The question is at which pressure the band gap of Sc2SeO2 (I4/mmm) reaches 1.240 eV, within 0.007 eV, and PBEsol calculations in VASP are used to find it. Keep in mind that the available settings are limited to 0, 5, 10 and 15 GPa.

At 5 GPa, the first result is 1.194 eV. This falls short of the target, but one point alone does not tell the direction, so the next run is at 0 GPa. It gives 1.144 eV. From a straight line through the last two runs, the target should be met at around 9.6 GPa. The closest setting is 10 GPa, and it gives 1.238 eV. The result is within the tolerance, which ends the search after three runs.